The goal is a volume per atom of 21.524 Å³ for Al4AsP3 (Amm2), within 0.020 Å³. The setting varied is the strain along [010] under uniaxial stress. Calculations use GFN1-xTB in tblite 0.8.0. Runs are possible only at the following settings: -1.2, 0, +1.2 and +2.4 %.

The first run is at 0 %. It gives 21.420 Å³. The current value is too low. It is known that stretching a crystal usually gives it more volume. The search therefore moves to +1.2 %, which gives 21.535 Å³. The result matches the target of 21.524 Å³ within the tolerance. No further runs are needed.